This search goes through 9 crystals of space group R3m that contain tin, one at a time, until one shows a density of 3.23 g/cm³ within 0.06 g/cm³. Method: GFN1-xTB in tblite.

For guidance, the known mean atomic mass of all candidates:

| candidate | mean atomic mass (u) |
|---|---|
| Si2Sn3 | 82 |
| Si7GeSn2 | 51 |
| SiGeSn3 | 91 |
| Si5Sn2C | 49 |
| Si4GeSn2 | 60 |
| Si9GeSn6 | 65 |
| Si6Sn | 41 |
| Si6GeSn | 45 |
| Si3Sn | 51 |

Earlier results for crystals of space group R3m that contain tin show that those with a higher mean atomic mass mostly have a higher density. This guides the choice.

The first candidate is Si3Sn. Its density comes out as 3.49 g/cm³. Since the value is too high, Si6Sn is tried next for its lower mean atomic mass of 41 u. It gives 2.93 g/cm³. Linear estimate from the last two results: a mean atomic mass of about 46 u. Next is Si6GeSn (45 u), the closest left, with 3.22 g/cm³. This is the crystal sought, and the search ends.